Matching a target maximum zone-centre phonon frequency without LO shift within crystals that contain niobium

The question is which of 12 crystals that contain niobium has a maximum zone-centre phonon frequency without LO shift of 629.90 cm⁻¹, within 20.00 cm⁻¹. The maximum zone-centre phonon frequency without LO shift is calculated with PET-MAD-S 1.6 in UPET, one candidate at a time. The bulk modulus of each candidate is known from earlier calculations. The values are listed below.

| candidate | bulk modulus (GPa) |
|---|---|
| Hf2NbVN4 (P-6m2) | 265 |
| NbW4MoC6 (P-6m2) | 310 |
| Zr2Ti2NbN5 (C2/m) | 232 |
| Ta4NbC5 (P-6m2) | 223 |
| TaNbC (P3m1) | 234 |
| Ta2NbN3 (P-62c) | 271 |
| NbSi3C4 (R3m) | 204 |
| TiNb2Si6 (C222) | 154 |
| Nb2S5 (Pbam) | 16 |
| NbMo3As4 (Pm) | 146 |
| NbSiC2 (Pm) | 199 |
| MgNbMo2 (P2/m) | 167 |

For crystals that contain niobium, earlier results link the bulk modulus to the maximum zone-centre phonon frequency without LO shift. A higher bulk modulus mostly means a higher maximum zone-centre phonon frequency without LO shift. Candidates are chosen accordingly.

1. The search starts with TiNb2Si6. The calculated maximum zone-centre phonon frequency without LO shift is 382.70 cm⁻¹.
2. The result falls short. The search moves to a higher bulk modulus. The candidate is Hf2NbVN4, at 265 GPa. The result is 697.81 cm⁻¹.
3. The last two results define a straight line. It reaches the target near a bulk modulus of 241 GPa. TaNbC is the nearest candidate left, at 234 GPa. It gives 602.63 cm⁻¹.

Outcome: no crystal found. Range expected for the bulk modulus: 234 GPa to 265 GPa. This range follows from the results so far and the search rule. No untried candidate lies within it. Closest result: 602.63 cm⁻¹, obtained for TaNbC. Runs made in total: three runs.